Here we look for a biaxial strain in the (001) plane that brings the volume per atom of PbTe (rock salt) to 35.678 Å³. The tolerance is 0.050 Å³. The runs use PBE in Quantum ESPRESSO. Keep the available settings in mind. They are 0, +0.5, +1 and +1.5 %, and nothing in between.

Our first setting is +1.5 %. It gives 36.328 Å³. The last value was too high. Since stretching a crystal usually gives it more volume, the right move is toward +1 %. The result there is 35.993 Å³.

The linear estimate from the last two runs is about +0.53 %. The nearest setting is +0.5 %. There we get 35.657 Å³. The search ends here, after three runs, since this result meets the target within the tolerance.